Using Quantum ESPRESSO with PBE, runs at several settings were made to find the biaxial strain in the (0001) plane at which the in-plane stress of Al10WMo (P312) is 5.03 GPa, within 0.60 GPa. Only the settings -2, -1, +1 and +2 % were available for the runs.

The search begins at -1 %, where the result is -2.89 GPa.

It is known that more stretching needs more tensile stress. As the current value was too low, this pointed towards +2 %, and that run returned 4.89 GPa. This value is sufficiently close to the target, and so no further runs were needed.